This search uses PBE in the unnamed plane-wave code to calculate the Debye temperature of 10 crystals of space group P-43m, one at a time, until one comes to 305.1 K within 10.0 K.

The table below shows each candidate's mean nearest-neighbour distance, as found in earlier calculations.

```
candidate    mean nearest-neighbour distance (Å)
Ag4SO                                     2.1355
Ge5C3                                     2.1041
Ti4Co4SbAs3                               2.4453
SnC7                                      1.7180
Ge7Sn                                     2.5337
Ti4Co4Sb3As                               2.5046
Si3As4                                    2.4239
Mg3ZnSe4                                  2.5373
Y4Ni3PtSb4                                2.7766
Na7LiSe4                                  2.8993
```

The choice is guided by a trend seen earlier for crystals of space group P-43m: those with a larger mean nearest-neighbour distance tend to have a lower Debye temperature.

The first candidate is Ge5C3, with a Debye temperature of 547.0 K. Too high, so the next pick has a larger mean nearest-neighbour distance. That is Ti4Co4SbAs3, at 2.4453 Å, and it comes out at 464.7 K. The result is above the target. Moving to a larger mean nearest-neighbour distance, we try Y4Ni3PtSb4 (2.7766 Å), which gives 310.0 K. This crystal fits the target, and the search ends here.